Among 9 crystals of three elements, which one has a maximum zone-centre phonon frequency without LO shift of 253.14 cm⁻¹, within 20.00 cm⁻¹? We calculate the maximum zone-centre phonon frequency without LO shift one candidate at a time with PBE+D3(BJ) in VASP. Each candidate's volume per atom is already known from earlier calculations, and the table below lists them:

```
candidate,volume per atom (Å³)
AlBiO3 (cubic perovskite),10.680
Hf3Se5S (P3m1),23.761
TaBiBr8 (P2/m),31.948
LiBiBr4 (R-3m),27.425
ZrPtSe4 (P2/c),22.523
Al2PBr (R3m),25.599
In2SeS (P2_1/m),24.590
YAlO3 (P3m1),12.041
B4PN3 (P-6m2),10.693
```

For crystals of three elements, earlier results show that the volume per atom and the maximum zone-centre phonon frequency without LO shift mostly move in opposite directions, with a larger volume per atom going along with a lower maximum zone-centre phonon frequency without LO shift, and that guides the search.

We start with AlBiO3, and its maximum zone-centre phonon frequency without LO shift comes out as 695.57 cm⁻¹.

The value lies above the target. A crystal with a larger volume per atom should help, so ZrPtSe4 (22.523 Å³) is next, giving 258.63 cm⁻¹.

With that result, close to 253.14 cm⁻¹, this crystal is the one the search was looking for.